We look for the share of Sc replaced by Ga that gives ScN (rock salt) a band gap of 1.77 eV, within 0.06 eV. Each run is a PBE0 calculation in VASP. These calculations start from structures that were already relaxed with PBE. Runs were possible at a fixed set of settings only. These were 25, 50, 75 and 100 %.

At 25 %, the calculation gives 1.13 eV.

A value that is too low at an end of the range leaves just one direction to go. So the search moves to 75 %. This run gives 1.80 eV.

That meets the target of 1.77 eV, so the search is over.

An interpolation between the runs puts the exact value of 1.77 eV at about 72.8 %.